The task is to find, among 10 crystals of space group Cm, a crystal whose minimum direct gap is 0.9 eV. A deviation of 0.1 eV is allowed. The calculations use rev-vdW-DF2 in VASP 6.6.1, one crystal after another.

The table lists the volume per atom for each candidate. These values come from earlier calculations.

| candidate | volume per atom (Å³) |
|---|---|
| GaB2PN2 | 12.9 |
| W3Se2S4 | 18.9 |
| Tl3AsSeS2 | 27.7 |
| GaBiTeSe2 | 30.1 |
| Zn5Ge3O8 | 12.8 |
| Al2SeS | 23.8 |
| GaIn3Se3S | 27.8 |
| In6Se5S | 29.3 |
| ZnCdGe2O4 | 12.8 |
| Ga3In3Te2Se4 | 29.6 |

Among crystals of space group Cm, a larger volume per atom mostly goes with a smaller minimum direct gap. This is known from earlier results, and it guides our choice.

First we calculate GaBiTeSe2. This gives 0.6 eV. The value is below the target. The next candidate should have a smaller volume per atom. We take Tl3AsSeS2, whose volume per atom is 27.7 Å³. The result is 0.9 eV. This is the crystal sought. We found it after two runs.